At which thickness of a film with (11-20) faces does the mean nearest-neighbour distance of LiGaO2 (R-3m) come to 1.930 Å, within 0.003 Å? This is answered with calculations using PBEsol in VASP 6.6.1. The choice is limited to 4.4, 5.8, 7.3 and 8.7 Å, because runs were possible only at these settings.

At 4.4 Å, the first calculation gives 1.896 Å. With the first run at the limit of the range and its value too low, only the settings on the far side were left to try. 5.8 Å came next and gave 1.913 Å.

The value approached the target but did not reach it, so 7.3 Å is tried next and gives 1.931 Å. The difference from the target is within the tolerance, and the search was complete after three runs.